Among 11 crystals that contain oxygen, the task is to find one with a band gap of 1.5 eV, within 0.3 eV. Candidates were run with optB88-vdW in VASP, one by one.

The candidates are listed below together with their mean atomic mass, which was already available.

```
candidate           mean atomic mass (u)
SnO2 (Pbcn)                         50.2
AlGaCu2O4 (P-3m1)                   36.0
Ba2HfTiO6 (P4/mmm)                  59.7
SrCuO2 (P4/mmm)                     45.8
Zr2SO (P-6m2)                       57.6
CO2 (Pbcn)                          14.7
CO2 (Pa-3)                          14.7
Hf3GeO8 (P-43m)                     61.3
K3NaTe2O8 (P-3m1)                   37.4
Sr2TiSnO6 (P4/mbm)                  43.8
MgTiO3 (R3c)                        24.0
```

The choice is guided by earlier results for crystals that contain oxygen. In these, crystals with a higher mean atomic mass mostly have a smaller band gap. Starting with CO2 (Pbcn), the calculated band gap is 6.5 eV. The result lies above the target. We therefore moved to a higher mean atomic mass and tried SnO2 (50.2 u), which gives 1.0 eV. Drawing a straight line through the two most recent results gives a mean atomic mass of roughly 47.0 u. Among those left, SrCuO2 (45.8 u) is nearest, and its result is 0.0 eV. Here SrCuO2 moved the result away from the target, against expectation from the rule of thumb. The mean atomic mass alone does not settle it, and we go on. Since the value is too low, the next candidate should have a lower mean atomic mass. That is AlGaCu2O4, at 36.0 u, and it yields 1.3 eV. That settles it. This crystal is the one looked for, after four runs in total.